**Finding the biaxial strain in the (001) plane that gives SiO2 (C222_1) a wanted density**

At which biaxial strain in the (001) plane does the density of SiO2 (C222_1) reach 2.197 g/cm³, within 0.005 g/cm³? To answer this, calculations with PBEsol in VASP are run at several settings. In answering it, we can draw only on calculations at -0.75, 0, +0.75 and +1.5 %, the settings at which runs are possible.

A first calculation at 0 % returns 2.162 g/cm³. The result up to this point is too low. It is known that stretching a crystal usually lowers its density, so the setting has to be shifted accordingly, and with -0.75 % the calculation gives 2.195 g/cm³. With this result inside the tolerance, the search stops, having taken two runs in total.